The aim here is to find the share of N replaced by P at which Hf5CN4 (I4/m) has a formation energy of -1.3748 eV/atom, within 0.0300 eV/atom. The calculations use PET-OMat-S in UPET. Keep in mind that results exist only at 0, 25, 50, 75 and 100 %.

We start at 0 %, which gives -1.6813 eV/atom. At the end of the range, the first run gave a value that is too low. That leaves settings on one side only. Next is 25 %, which gives -1.3863 eV/atom. That is within the tolerance, so the search stops here.